## Search among crystals of space group Cm for a target effective electron mass

Which of 10 crystals of space group Cm has an effective electron mass of 0.9 mₑ, within 0.1 mₑ? To answer this, I calculated the effective electron mass of one candidate after another with PBE in Quantum ESPRESSO. Each candidate's band gap was already available from earlier calculations. I list them here.

```
candidate	band gap (eV)
YSc4Al2InN8	2.176
MgSiO3	1.366
Al2GaInSiO8	2.217
Zn4TeSeS2	0.923
HfZn2SnO6	1.738
Ca4B3SbO10	2.921
Hg4B3SbO10	1.448
YGa4InN6	1.367
YAlGaN3	2.431
Zn3CdO4	0.334
```

To choose among the candidates, I relied on earlier results for crystals of space group Cm: in these, the effective electron mass is mostly larger where the band gap is larger.

Starting with YGa4InN6, I obtain 0.2 mₑ.

To raise the result, I turned to Ca4B3SbO10, which has a larger band gap of 2.921 eV. Its result is 0.9 mₑ.

This crystal is therefore the one I was looking for.